## Selecting from crystals that contain zinc by band gap

The aim is to find, among 9 crystals that contain zinc, a crystal whose band gap is 1.410 eV to within 0.100 eV. Candidates are calculated one after another using r2SCAN+D3(BJ) in the unnamed plane-wave code. Earlier calculations provide the formation energy for every candidate, as given in the following table.

| candidate | formation energy (eV/atom) |
|---|---|
| ZnP2 (Pna2_1) | −0.31 |
| MgTiZnSnO6 (R3) | −2.50 |
| Zn2AlAgS4 (I-42m) | −0.98 |
| Zn2SiO4 (Pbam) | −2.13 |
| ZnSnAsP (Cc) | −0.26 |
| ZnCuSn2O4 (P4/nmm) | −1.13 |
| ZnCd2Se2S (I-4m2) | −0.79 |
| ZnS (NiAs type) | −0.72 |
| ZnGeN2 (P-6m2) | 0.65 |

Among crystals that contain zinc, a higher formation energy has in earlier results mostly gone together with a smaller band gap. The search makes use of this tendency. Calculation begins with Zn2SiO4, which gives 3.155 eV. The last value being too high, ZnCd2Se2S follows, with a higher formation energy of −0.79 eV/atom. It returns 1.366 eV. The search concludes with ZnCd2Se2S, which gives 1.366 eV. In all, two runs were made.